## A target mean nearest-neighbour distance among crystals of space group P3m1

Which of 13 crystals of space group P3m1 has a mean nearest-neighbour distance of 2.278 Å, within 0.030 Å? To find out, we calculate the mean nearest-neighbour distance with MACE-MPA-0 in MACE 0.3.16 for one candidate after another. Before the search, we already know the mean atomic mass of each candidate, as listed below.

| candidate | mean atomic mass (u) |
|---|---|
| Be2Cd4Se3S3 | 67 |
| CdSiSbN | 69 |
| Al3GaSb4 | 80 |
| Mg2Zn3Cd3O8 | 44 |
| CuPdSn2 | 102 |
| ZnPb3Se2S2 | 114 |
| Ge7C | 65 |
| Al3Sb2As | 67 |
| MgZn8CdO10 | 41 |
| Al2BSb3 | 72 |
| Ge3Sn2C3 | 61 |
| HgZnTe2 | 130 |
| Si3SnC4 | 31 |

Earlier results for crystals of space group P3m1 show that those with a higher mean atomic mass mostly have a larger mean nearest-neighbour distance. This guides the choice of the next candidate.

We start with Al3Sb2As. Its mean nearest-neighbour distance is 2.577 Å.

The value is too high, which points to a lower mean atomic mass. The next choice, MgZn8CdO10 at 41 u, yields 2.011 Å.

A linear estimate from the last two results points to a mean atomic mass of about 53 u. The closest candidate left is Ge3Sn2C3, at 61 u. It gives 1.992 Å.

Ge3Sn2C3 moves the result away from the target, against what its mean atomic mass would suggest. The search continues with this in mind. Since the value falls short of the target, Ge7C was taken next because of its higher mean atomic mass of 65 u. The result is 2.292 Å.

The search therefore ends with this crystal.